Calculations with GLLB-SC in GPAW are used to find the thickness of a film with (10-10) faces at which the minimum direct gap of GaAs (wurtzite) equals 1.729 eV to within 0.060 eV. Structural relaxation had already been done with PBEsol, and the calculations use those structures. Within this work, runs are possible at 3.5, 6.9, 10.4 and 13.9 Å and at no other settings.

At 6.9 Å, the first run yields 1.893 eV.

Since the value is too high and one run alone cannot show the direction, a second run follows at 10.4 Å, giving 1.742 eV. Since this result is close enough to the target of 1.729 eV, the search ends.